The biaxial strain in the (001) plane is varied until the band gap of W3MoSe8 (Imm2), calculated with GFN1-xTB in tblite 0.8.0, lies within 0.01 eV of 1.51 eV. Relaxation of the structures was done separately, with PBE+D3(BJ). The choice is limited to -1, -0.5, 0, +0.5 and +1 %, since runs are possible only there.

At -0.5 %, the first run gives 1.47 eV. This is too low, and one run does not show which way to go, so a second run follows at 0 %. It gives 1.49 eV.

By a straight line through the last two points the target lies at about +0.50 %. The run at +0.5 %, nearest to it, gives 1.51 eV. That is close enough to 1.51 eV. The search needed three runs in all.